Finding the strain along [001] under uniaxial stress that gives TiVO4 (I-4m2) the wanted uniaxial stress

The aim is to locate the strain along [001] under uniaxial stress for which TiVO4 (I-4m2) has a uniaxial stress of -0.47 GPa, accurate to 0.08 GPa, and the chgnet package calculations at the CHGNet 0.3.0 level serve this purpose. Because runs can be performed only at -1, -0.5, +0.5 and +1 %, the discussion that follows is confined to these settings.

A calculation at +0.5 % provides the starting value of 0.47 GPa. The result so far was too high, and since more stretching needs more tensile stress, the next run used -1 %, which gave -0.77 GPa. Drawing a straight line through the last two points suggests roughly -0.64 %, so the run is made at the nearest setting, -0.5 %, which yields -0.42 GPa. Since this meets the target of -0.47 GPa within the tolerance, the search ended here, having required three runs in all.